The question for TiSi2GeO8 (Immm) is at which biaxial strain in the (100) plane its strain normal to the plane reaches -1.03 %, within 0.10 %. I am answering it with MACE-MPA-0 calculations in MACE. Runs are possible only at -2, -1, +1 and +2 %, so the answer has to come from these settings.

My first calculation was at -1 %. The result is 0.62 %. The value so far was too high. Since a crystal that is stretched in a plane usually gets thinner across it, I moved to +1 %, on the side this points to, and obtained -0.57 %. A straight line through the last two runs reaches the target at about +1.8 %. The nearest available setting is +2 %, which gives -1.09 %. This is within the tolerance, so I stopped the search after three runs.

I have collected every run mentioned above in the following table, in the order in which I made them.

| strain (%) | normal strain (%) |
|---|---|
| -1 | 0.62 |
| 1 | -0.57 |
| 2 | -1.09 |